# Finding the pressure that gives SrO (CsCl type) a chosen volume per atom

For SrO (CsCl type), we look for the pressure at which the volume per atom equals 14.705 Å³ within 0.100 Å³. Each run uses HSE06 in VASP. Our calculations admit no settings other than 0, 5, 10, 15 and 20 GPa.

The search opens with a run at 10 GPa. It yields 13.816 Å³. So far the value is too low. Given that pressure lowers the volume per atom, the search turns to 0 GPa, where the calculation yields 15.008 Å³.

Since the target falls between the values at 0 GPa and 10 GPa, the next run goes to 5 GPa, which lies between them. We obtain 14.345 Å³. The settings 0 GPa and 5 GPa are neighbours, and the target 14.705 Å³ lies between their results, yet neither result falls within the tolerance. The closer of the two is 0 GPa, with 15.008 Å³. A straight line between the two results reaches the target at about 2.3 GPa.